Calculations with r2SCAN in the unnamed plane-wave code are used to find out at which pressure the minimum direct gap of BaSrHf2O6 (Imm2) equals 4.57 eV, within 0.01 eV. Only the following settings are available for runs: 0, 5, 10 and 20 GPa.

We begin at 0 GPa and obtain 4.53 eV. An initial calculation at the limit of the range gave a value below the target. Only settings in one direction are therefore left, and 10 GPa follows with 4.60 eV. Drawing a straight line through the last two results, we expect the target near 5.7 GPa. We run at 5 GPa, the closest setting available, and obtain 4.57 eV. We have reached the target of 4.57 eV within the tolerance, which ends the search.